Using LDA in CP2K, I searched for the biaxial strain in the (0001) plane at which the calculated mean nearest-neighbour distance of LaYGeI2 (R3m) equals 3.0433 Å to within 0.0020 Å. Calculations can be carried out only at the following settings: 0, +1, +2 and +3 %.

The initial calculation at 0 % resulted in 3.0212 Å.

Given that stretching a crystal usually moves its atoms apart, and that the value so far was too low, the appropriate next setting was +2 %. At this setting I found 3.0438 Å.

This is close enough to 3.0433 Å to fall within the tolerance, so no further runs were needed.

From the runs performed, I estimate that exactly 3.0433 Å corresponds to about +1.96 %.